My question here is simple: what biaxial strain in the (0001) plane brings the volume per atom of AlInP2 (R3m) to 20.88 Å³, give or take 0.07 Å³? To find out, I ran PBEsol+D3(BJ) calculations in GPAW 26.7.0. The settings available to me were limited to -4.5, -3, -1.5 and 0 %.

I began with 0 %, which gives 22.21 Å³. So far the value was too high. It is well established that stretching a crystal usually gives it more volume, so the next setting to try was −3 %, and it gave 21.31 Å³.

Drawing a straight line through the last two results, I expect the target near −4.4 %. I ran the closest available setting, −4.5 %, and got 20.87 Å³. That is close enough to the target of 20.88 Å³, so the search ends after three runs.